The question was what strain along [010] under uniaxial stress brings the density of TiSi2 (Cmcm) to 4.10 g/cm³, give or take 0.01 g/cm³. I searched for the answer with PBEsol in VASP 6.6.1. Of all the settings, only -1.5, -0.75, 0, +0.75 and +1.5 % are open to me for runs.

Starting at 0 %, I got a value of 4.14 g/cm³. The last result was too high, and since stretching a crystal usually lowers its density, +0.75 % was the sensible next setting. That run gave 4.12 g/cm³. From a linear estimate based on the last two results, the target should lie near +1.50 %. I ran the closest available setting, +1.5 %, and got 4.10 g/cm³. That falls within the tolerance, so I did not need further runs. It took three runs in all.